The search covers 11 crystals of three elements, with the aim of finding a refractive index at 589 nm of 2.37 (tolerance 0.08). Candidates were calculated one after another with r2SCAN in VASP. For each candidate, the minimum direct gap is available from earlier calculations and is given in the following table.

```
candidate,structure,minimum direct gap (eV)
VAgO3,R-3,1.7
SiSn6O8,F-43m,2.0
LaYO3,cubic perovskite,2.5
TaTlF8,Amm2,2.7
SrSiO3,cubic perovskite,4.4
MgSiP2,I-42d,1.6
Ba3PbO4,Amm2,2.8
TiGeO4,I-4,5.0
VAuO3,R-3,0.7
AlAgSe2,I-42d,1.8
AlCuS2,R3m,0.2
```

The choice of candidates relied on earlier results for crystals of three elements, in which the refractive index at 589 nm is mostly lower where the minimum direct gap is larger.

1. The first candidate is VAuO3, with a refractive index at 589 nm of 3.64.
2. To lower the result, a candidate with a larger minimum direct gap was selected: Ba3PbO4, with 2.8 eV. It gives 2.36.

The result matches the target of 2.37 within the tolerance, so this is the crystal sought.